Runs with vdW-DF-cx in SIESTA are used to find the share of F replaced by Br that brings the mean nearest-neighbour distance of NaF (rock salt) to 2.99 Å, within 0.03 Å. Calculations are available only at 0, 25, 50, 75 and 100 %.

The search starts at 75 %, which gives 2.90 Å. The result lies below the target, and one run cannot tell which way to move. Trying 50 % gives 2.77 Å.

By a straight line through the last two points the target lies at about 92 %. The run at 100 %, nearest to it, gives 3.00 Å. This is within the tolerance, so the search ends after three runs.